# Tuning the transverse speed of sound of ScAs (rock salt) by share of As replaced by P

This section determines the share of As replaced by P at which the transverse speed of sound of ScAs (rock salt) reaches 3.48 km/s, within 0.04 km/s, using PBEsol calculations in Quantum ESPRESSO 7.5. Runs can be carried out at 0, 25, 50, 75 and 100 %, and at no other setting.

The search begins at 100 %, where the result is 4.37 km/s. The value from the first run, made at the end of the available range, is too high. The search accordingly moves to the settings that remain on one side, beginning with 50 %, which gives 3.79 km/s. Following a straight line through the two latest results leads to about 23 %. The nearest setting, 25 %, produces 3.57 km/s. The direction was correct but the change too small. A run further on, at 0 %, yields 3.37 km/s. The search concludes without success. The target of 3.48 km/s lies between the values for the adjacent settings 0 % and 25 %, and both miss it by more than the tolerance. The closer value, 3.57 km/s, belongs to 25 %. A linear estimate puts the required setting at about 14 %.